For Sc (hcp), the pressure was sought at which the elastic constant C12 equalled 41.58 GPa to within 1.00 GPa. All runs used PBEsol in Quantum ESPRESSO. Runs were restricted to 0, 2, 4 and 6 GPa.

The search started at 0 GPa, which gave 38.95 GPa. The search started from an end setting, where the value was found to be too low. This left settings on one side only. 4 GPa followed and yielded 49.86 GPa. Since the results at 0 GPa and 4 GPa bracketed the target, the next run was at 2 GPa, between them. This gave 44.49 GPa. No setting met the tolerance. The target of 41.58 GPa lay between the results for the neighbouring settings 0 GPa and 2 GPa, but neither result was close enough. The closest was 0 GPa, with 38.95 GPa. Linear interpolation between the two put the target at about 0.9 GPa.